**The mean nearest-neighbour distance of WMo3S8 (Pmm2) as the biaxial strain in the (010) plane is varied**

At which biaxial strain in the (010) plane does the mean nearest-neighbour distance of WMo3S8 (Pmm2) come to 2.409 Å, within 0.002 Å? We answered this with PBE+D3(BJ) calculations in VASP 6.6.1. Only -2.4, -1.2, 0, +1.2 and +2.4 % are available as settings for the runs.

Starting at 0 %, we obtain 2.400 Å. It is known that stretching a crystal usually moves its atoms apart. The result so far was too low, so the next setting was +1.2 %. This gave 2.408 Å. This meets the target within the tolerance. The search required two runs.